At what biaxial strain in the (0001) plane is the density of GeBi3SbS7 (P3m1) equal to 6.062 g/cm³, within 0.009 g/cm³? We answer with rev-vdW-DF2 runs in VASP. We may compute the crystal at -3, -2, -1 and 0 % and at no other setting.

At 0 %, the first run gives 5.869 g/cm³. With the value too low and given that stretching a crystal usually lowers its density, the search moves to -2 %. Result: 5.991 g/cm³. The last two runs, joined by a straight line, meet the target at about -3.2 %. At -3 %, the nearest setting, the result is 6.056 g/cm³. Close enough to 6.062 g/cm³, within the tolerance. Done.